# Finding the biaxial strain in the (001) plane that gives SnO (P4/nmm) the wanted in-plane stress

So here's the problem: for SnO (P4/nmm), what biaxial strain in the (001) plane gives an in-plane stress of 1.16 GPa, to within 0.30 GPa? We'll work it out with PBE+D3(BJ) calculations in VASP. Runs exist for -1.6, -0.8, +0.8 and +1.6 %. Those are the only settings we can pick from.

Starting at -1.6 %, the result is -2.81 GPa. The current value is too low. It is known that more stretching needs more tensile stress. Following that, the next setting is +0.8 %, with a result of 1.29 GPa. That meets the target of 1.16 GPa within the tolerance. The search took two runs in total.